Searching crystals that contain titanium for a wanted longitudinal speed of sound

Which of 15 crystals that contain titanium has a longitudinal speed of sound of 7.999 km/s, within 0.100 km/s? To answer this, we run PBEsol calculations in the unnamed code, one candidate at a time. For every candidate, the mean atomic mass is already known. The table shows these values.

```
candidate     structure  mean atomic mass (u)
TiV2C2             R-3m                    35
Ti2NbPt         Heusler                    96
Y3TiN4             Cmmm                    46
TiTaAlRu           P4mm                    89
TiRuPb2O6        P4/mmm                    66
TiMnIrGe          F-43m                    92
TiTaAlRh           P4mm                    90
Ti4Al3CoCu8      P4/mmm                    52
TiNbMo2           F-43m                    83
Ti3Au        Cu3Au type                    85
Ti3NbCN3           P4mm                    36
TiTaIrMo          F-43m                   129
ZrTi3Co4Sb4       P-43m                    80
Ti2TaGe6           C222                    79
TiAlCu2            P4mm                    50
```

For crystals that contain titanium, earlier results link a higher mean atomic mass to a lower longitudinal speed of sound in most cases, and this guides the choice. Our first calculation treats TiAlCu2 and gives a longitudinal speed of sound of 5.660 km/s. The value falls short of the target. We therefore try TiV2C2, which has a lower mean atomic mass of 35 u, and obtain 8.757 km/s. A straight line through the last two results places the target at a mean atomic mass of about 39 u. Of the remaining candidates, Ti3NbCN3 comes closest (36 u), and it gives 9.555 km/s. Against the rule of thumb, Ti3NbCN3 takes us further from the target. The mean atomic mass alone does not decide the outcome, and we go on. Because the result is too high, we move to a higher mean atomic mass and choose Y3TiN4 (46 u). Its result is 7.989 km/s. The result falls within the tolerance, so this is the crystal the search is after.